We search 12 films that contain yttrium for an electron affinity of 2.361 eV, within 0.100 eV, calculating one candidate at a time with r2SCAN in the unnamed code. For reference, the table lists the band gap of each candidate, taken from earlier calculations.

```json
[
  {"candidate": "LaY3O6(11-20)", "crystal structure": "P3m1", "film": "3.7 Å", "band gap (eV)": 3.3},
  {"candidate": "YAl4N5(100)", "crystal structure": "C2/m", "film": "17.4 Å", "band gap (eV)": 0.5},
  {"candidate": "Y2ScGaN4(11-20)", "crystal structure": "R3m", "film": "4.9 Å", "band gap (eV)": 1.2},
  {"candidate": "Y2ScInN4(100)", "crystal structure": "I-4m2", "film": "9.6 Å", "band gap (eV)": 1.6},
  {"candidate": "Y2O3(100)", "crystal structure": "–", "film": "11 Å, O at the surface", "band gap (eV)": 4.0},
  {"candidate": "YB6(111)", "crystal structure": "Pm-3m", "film": "4.7 Å", "band gap (eV)": 0.2},
  {"candidate": "Y4ScAs5(100)", "crystal structure": "I4/m", "film": "9.0 Å", "band gap (eV)": 0.2},
  {"candidate": "PaYO4(110)", "crystal structure": "I4_1/amd", "film": "7.5 Å", "band gap (eV)": 3.3},
  {"candidate": "YSc4N5(100)", "crystal structure": "C2/m", "film": "14.1 Å", "band gap (eV)": 0.6},
  {"candidate": "Y3In2N5(11-20)", "crystal structure": "R-3m", "film": "3.4 Å", "band gap (eV)": 0.9},
  {"candidate": "YScN2(010)", "crystal structure": "C2/m", "film": "8.3 Å", "band gap (eV)": 0.6},
  {"candidate": "Y2Sc3In5N10(010)", "crystal structure": "–", "film": "8 Å, Y at the surface", "band gap (eV)": 0.2}
]
```

For films that contain yttrium, earlier results indicate that the band gap and the electron affinity mostly move in opposite directions, with a larger band gap going with a smaller electron affinity. We let this guide the search. We start with Y3In2N5(11-20) and obtain an electron affinity of 2.770 eV. The result is too high, so we pick Y2ScGaN4(11-20), which has a larger band gap of 1.2 eV. Its calculation gives 2.273 eV. We have therefore found the crystal in question and can stop here.